Selecting from films that contain silicon by electron affinity

Among 8 films that contain silicon, we look for one whose electron affinity equals 3.774 eV to within 0.070 eV. The electron affinity is calculated with AM05 in SIESTA, one candidate after another. The geometries entering these calculations come from a prior relaxation with r2SCAN. From earlier calculations we already know the band gap of each candidate, as listed in the following table.

```
candidate	crystal structure	film	band gap (eV)
SiO2(001)	C2/c	13.7 Å	1.99
SiGe2(101)	I4_1/amd	3.9 Å, H-capped	2.08
ZnSiAsP(010)	Cc	7.7 Å	0.78
Si2Ge3Sn(010)	Imm2	12.1 Å, H-capped	0.70
Ti2Pt2SiGe(11-20)	R3m	10.4 Å	0.15
Y2Si2O7(010)	P2_1/c	10.8 Å	4.36
SiGeO4(001)	P2_1/c	4.7 Å	4.25
Si3Sn(100)	C2/m	13.2 Å, H-capped	0.85
```

For films that contain silicon, earlier results suggest that the band gap and the electron affinity tend to move in opposite directions: a larger band gap mostly comes with a smaller electron affinity. This helps us choose among the candidates. The search opens with Si2Ge3Sn(010), whose calculated electron affinity is 3.319 eV. As the last result is too low, we pick Ti2Pt2SiGe(11-20), whose band gap of 0.15 eV is smaller, and find 3.732 eV. That falls within the tolerance, so the search ends here with this crystal after two runs.